Target minimum direct gap of MoSeS (Cm): determination of the number of layers

The number of layers is sought at which MoSeS (Cm) has a minimum direct gap of 1.62 eV within 0.02 eV. Each run is a vdW-DF calculation in SIESTA 5.4.2. The crystal structures were relaxed beforehand with PBE+D3(BJ). Runs can be performed at 1, 2, 3 and 5 layers and at no other setting.

The first run, at 2 layers, gives 1.49 eV.

Too low, with no direction known from one run. A second run at 3 layers gives 1.41 eV.

The last step went the wrong way, so the next run is at 1 layer, on the other side. It gives 1.61 eV.

The target 1.62 eV is met within the tolerance, which ends the search after three runs.